Target: a lattice parameter a of 6.3421 Å (tolerance 0.0020 Å) for LiAl (Fd-3m), adjusted through the share of Al replaced by Zn. Method: r2SCAN, GPAW. Within this data set, the setting takes the values 0, 3.12, 6.25 and 12.5 % only.

Starting at 0 %, the calculation gives 6.3565 Å. A value that is too high at the very end of the range leaves only the settings on one side to be tried, and the search accordingly moved to 6.25 %, where the result was 6.3306 Å. A linear estimate based on the last two runs gives about 3.5 %. Of the available settings, 3.12 % is closest. It yields 6.3429 Å. This value lies within the tolerance of the target, and the search stops here.